This search finds the biaxial strain in the (0001) plane for which the strain normal to the plane of SiC (P6_3mc) equals -0.16 % within 0.04 %. Calculations: MEAM, LAMMPS. We can only run the calculations at -3, -1.5, +1.5 and +3 %.

First run: -1.5 %, giving 0.42 %. The current value is too high, and a crystal that is stretched in a plane usually gets thinner across it. We therefore try +1.5 % and get -0.17 %. The value is close enough. The search ends after two runs. Exactly -0.16 % would need about +1.45 %, by interpolation between runs.